# Finding the pressure that gives TaNbC2 (P-6m2) its target lattice parameter c

The question for TaNbC2 (P-6m2) is at which pressure its lattice parameter c reaches 5.19 Å, within 0.01 Å. We answer it with LDA calculations in Quantum ESPRESSO 7.5. For this study, runs are limited to 0, 5, 10 and 20 GPa, with nothing in between.

At 10 GPa, the first result is 5.23 Å.

So far the result is too high. We know that pressure usually shortens the lattice parameters, so that points to 20 GPa as the next setting. It gives 5.19 Å. The search ends here, since this is within the tolerance. Total: two runs.